Here we search among 14 crystals that contain zinc for one with a band gap of 0.80 eV, within 0.10 eV. Each candidate is calculated in turn with HSE06@PBE in GPAW. Before these calculations, the structures were relaxed with a different method, PBE.

The table below lists the known mean atomic mass of each candidate.

| candidate | structure | mean atomic mass (u) |
|---|---|---|
| ZnIn4HgS8 | F-43m | 70.1 |
| Mg2ZnSi3N6 | Cm | 23.5 |
| Na2ZnSe2 | P2_1/c | 53.9 |
| ZnCd3Se4 | P-43m | 89.8 |
| Mg3ZnSe2S2 | I4/mmm | 45.0 |
| Mg3Zn2CdS6 | P3m1 | 42.4 |
| HfZnP2 | R3m | 76.5 |
| Mg3Zn2O5 | C2/m | 28.4 |
| ZnAl2O4 | spinel | 26.2 |
| ZnSiN2 | Pna2_1 | 30.4 |
| ZnCdTeSe | Pmm2 | 96.1 |
| MgZnSe2 | P6_3mc | 61.9 |
| ZnCdPb6Se8 | P2/m | 128.3 |
| Zn3WPb3Sb2O14 | P321 | 63.9 |

Previous results for crystals that contain zinc point to a simple trend, in which those with a higher mean atomic mass mostly have a smaller band gap. The choice of candidates follows this trend. Our first choice is ZnSiN2. Its band gap is 4.67 eV. That is too high, so next comes a crystal with a higher mean atomic mass: ZnCdTeSe, whose mean atomic mass is 96.1 u. It gives 1.20 eV. The result is above the target, so we pick a crystal with a higher mean atomic mass. ZnCdPb6Se8, at 128.3 u, gives 0.81 eV. Its value matches the target of 0.80 eV within the tolerance, so this is the crystal the search was meant to find.